A screen of crystals that contain strontium by formation energy

The aim is to find, among 11 crystals that contain strontium, a crystal whose formation energy is -1.0317 eV/atom to within 0.1000 eV/atom. Candidates were calculated one after another using PBE in VASP.

Earlier calculations provide the volume per atom for every candidate, as given in the following table.

```
candidate    structure  volume per atom (Å³)
SrZrFe2O6          R32                  11.8
Sr2AgO4         I4/mmm                  15.0
BaSrMg2             Cm                  39.0
Sr2Co2Ge          Fdd2                  22.0
Sr2HfNbO6         I4/m                  13.6
SrSnS3            Pnma                  24.5
Sr2MnCoO6        Fm-3m                  11.4
Cs5Sr2Bi2Sb       I4mm                  52.0
Sr2TiRuS6         I4/m                  20.4
SrTiN2          P4/nmm                  14.7
Sr3ZrSn2O9        Cmmm                  14.1
```

Among crystals that contain strontium, a larger volume per atom has in earlier results mostly gone together with a higher formation energy, and the search makes use of this.

The first candidate is BaSrMg2, whose formation energy comes out as -0.0158 eV/atom. As the result exceeds the target, the search moves to a smaller volume per atom. The next candidate, SrSnS3 (24.5 Å³), yields -1.0102 eV/atom. This is the crystal that was looked for, and the search concludes after two runs.